## Matching a required formation energy within crystals that contain copper

The target is a formation energy of −2.03 eV/atom, with a tolerance of 0.04 eV/atom, among 8 crystals that contain copper. Each candidate is calculated separately with PBE+U in VASP. The mean atomic mass is already known for every candidate and is listed below.

| candidate | structure | mean atomic mass (u) |
|---|---|---|
| LiVCu2O3 | Pnnm | 33.3 |
| Sr2VCu2O5 | Immm | 43.3 |
| Sr3CrCuO6 | C2/c | 43.1 |
| MnFe2Cu6F18 | P321 | 33.0 |
| Cr3GaCu2O8 | R-3m | 34.3 |
| Gd5CuBi3 | P-62m | 164.1 |
| K2MnCuF6 | P4mm | 31.1 |
| ZnCrCuF6 | P-31c | 32.8 |

For crystals that contain copper, earlier results link a higher mean atomic mass to a higher formation energy in most cases. This is used to pick the next candidate.

The first candidate is Gd5CuBi3, with a formation energy of −0.67 eV/atom. The result is above the target, so I moved to a crystal with a lower mean atomic mass, namely Sr2VCu2O5 at 43.3 u. It gives −2.03 eV/atom. That matches the target within the tolerance, so the search stops with this crystal.